A target effective hole mass among crystals that contain aluminium

The task is to find which of 9 crystals that contain aluminium has an effective hole mass of 0.97 mₑ, within 0.03 mₑ. The effective hole mass is calculated for one candidate at a time, with HSE06 in the unnamed plane-wave code.

From earlier calculations, the band gap of each candidate is already known, and the values are listed below.

```
candidate       structure  band gap (eV)
Al6Ag2AsP3Te4        Fmm2          1.302
Al2Cu2Te3S             C2          2.098
AlGaAg2O4           P-3m1          2.248
Al2Ga4As3P3          P3m1          1.819
Al5Sb3P2              R3m          1.038
Al5Ga3Sb4As4           Cm          0.703
Al3AgAsPTe2    I2_12_12_1          1.367
AlGaCu2Te2Se2          C2          1.545
ScAlCu2SeS3            P1          2.716
```

Earlier results for crystals that contain aluminium show that those with a larger band gap mostly have a larger effective hole mass, and we use this to guide the choice of the next candidate.

For the first candidate, Al2Ga4As3P3, the calculation gives 0.27 mₑ. Since the result is below the target, we turn to a crystal with a larger band gap, namely ScAlCu2SeS3 (2.716 eV). It gives 1.38 mₑ. A straight line through the last two results puts the target at a band gap of about 2.385 eV. Of the candidates left, AlGaAg2O4 comes nearest with 2.248 eV, and it gives 0.98 mₑ. This crystal satisfies the target of 0.97 mₑ, which ends the search.